At which pressure does the volume per atom of WMoO6 (Imma) reach 13.546 Å³, within 0.030 Å³? This is answered with PBEsol calculations in GPAW 26.7.0. Runs are available only at 0, 2, 4 and 6 GPa.

The search begins at 0 GPa, with a result of 13.923 Å³. The last result was too high. Given that pressure lowers the volume per atom, 2 GPa is chosen next. It yields 13.722 Å³. The last two runs, joined by a straight line, put the target near 3.8 GPa. The run at 4 GPa, the closest setting available, gives 13.550 Å³. The target is 13.546 Å³, and this result is within tolerance. The search ends after three runs.